Task: find the pressure at which the mean nearest-neighbour distance of Si (diamond) reaches 2.3352 Å, within 0.0010 Å. Calculations use modified Tersoff in LAMMPS 22 Jul 2025. The calculations cover 0, 1, 2 and 4 GPa. No other settings are available.

The first run is at 4 GPa. It gives 2.3219 Å. It is known that pressure usually brings the atoms closer together. The value is too low, so 1 GPa is the next setting. It gives 2.3431 Å.

A straight line through the last two runs reaches the target at about 2.1 GPa. The nearest available setting is 2 GPa. It gives 2.3357 Å. This is within the tolerance. The search ends after three runs.